At which biaxial strain in the (0001) plane does the minimum direct gap of WSeS (P-6m2) reach 1.169 eV, within 0.020 eV? Calculations with LDA in VASP answer this. The structures come from an earlier relaxation with PBE+D3(BJ). We can compute the crystal only at 0, +1.5, +3 and +4.5 %.

The first run, at 0 %, gives 1.525 eV. No setting lies past the first one, and that first run gives a value that is too high. The search therefore turns to the remaining side and tries +1.5 %, which produces 1.335 eV.

A straight line through the last two runs reaches the target at about +2.8 %. The nearest available setting is +3 %, and it gives 1.170 eV. The value falls inside the tolerance around the target, which ends the search after three runs.